## Control of lattice parameter a in TiAl6Ru3 (Amm2) by pressure

For TiAl6Ru3 (Amm2), the pressure is sought at which the lattice parameter a equals 4.2684 Å to within 0.0080 Å. Each run uses SevenNet-l3i5 in SevenNet 0.13.0. The available settings are limited to 0, 5, 10 and 20 GPa.

The first run, at 10 GPa, gives 4.3405 Å. So far the value is too high. The next setting, 20 GPa, is chosen on the side indicated by the fact that pressure usually shortens the lattice parameters, and it gives 4.2679 Å. This meets the target of 4.2684 Å within the tolerance, and no further runs are needed. Interpolating between the runs gives about 19.93 GPa for exactly 4.2684 Å.